The task was to identify which of 8 crystals that contain calcium has a mean nearest-neighbour distance of 3.01 Å within 0.04 Å. The mean nearest-neighbour distance was computed successively for individual candidates with AM05 in SIESTA 5.4.2. The known values of the mean atomic mass for the candidates are given in the following table.

```
candidate	structure	mean atomic mass (u)
CaZn3O4	Pm-3m	37.53
Ca2SbBr	P-6m2	70.45
CaCuO2	P4/mmm	33.91
SrCaCd4Sb4	C2/m	106.44
Ca2TiSnO6	P4/mmm	34.27
CaTiO3	cubic perovskite	27.19
CaCdAu2	Heusler	136.61
Ca3GeS	Pm-3m	44.98
```

Earlier results for crystals that contain calcium show that those with a higher mean atomic mass mostly have a larger mean nearest-neighbour distance. This trend was used to guide the choice among the candidates.

For CaZn3O4, the first candidate, the calculation yields 2.21 Å. Since the result is too low, SrCaCd4Sb4, whose mean atomic mass is higher at 106.44 u, was calculated next, giving 2.93 Å. To raise the result, we selected a crystal with a higher mean atomic mass: CaCdAu2, at 136.61 u. Its calculation yields 2.97 Å. As this value matches the target within the tolerance, the search ends with this crystal, after three runs in total.